The task is to determine the strain along [0001] under uniaxial stress that brings the mean nearest-neighbour distance of SrCaO2 (R-3m) to 2.445 Å, allowing a deviation of 0.001 Å. Each run is a rigid-ion Morse calculation in LAMMPS. Consider only -2.4, -1.2, 0, +1.2 and +2.4 %, since runs at any other setting are not possible here.

At 0 %, the calculation yields 2.451 Å.
With the value too high, the next setting is chosen on the side indicated by the fact that stretching a crystal usually moves its atoms apart. This is −2.4 %, and the result is 2.445 Å.
The tolerance is satisfied, and the search is complete.